The task is to pick, from 10 films that contain sulfur, a crystal whose electron affinity is 3.4 eV, within 0.1 eV. The electron affinity is computed with r2SCAN+rVV10 in the unnamed plane-wave code, one candidate after another.

Here is the band gap for each candidate, taken from earlier calculations:

```
candidate       crystal structure    film  band gap (eV)
CuSbS2(100)                  Pnma   6.0 Å            0.3
CdPbSeS(11-20)                R3m   6.3 Å            2.0
Cu2GeTeS2(100)               Imm2   7.8 Å            0.5
InTlS2(100)                I4/mcm  11.6 Å            1.4
PdS2(010)                    Pbca   5.6 Å            0.7
PbS(110)                rock salt  18.8 Å            0.3
KCSN(010)                    Pbcm   9.9 Å            4.7
Bi2SO2(100)                  Pnnm   7.6 Å            2.0
MgCdS2(11-20)                P3m1   6.1 Å            3.0
GaAg2BS4(100)                 I-4  13.7 Å            1.5
```

In films that contain sulfur, the band gap and electron affinity have tended to move in opposite directions in earlier results: a larger band gap mostly means a smaller electron affinity. That guides the search.

Starting with CdPbSeS(11-20), the calculated electron affinity is 3.6 eV. That is too high, so the next candidate should have a larger band gap: MgCdS2(11-20), with 3.0 eV. It gives 3.4 eV. With this result the crystal counts as a match for 3.4 eV, and no further candidates need to be checked.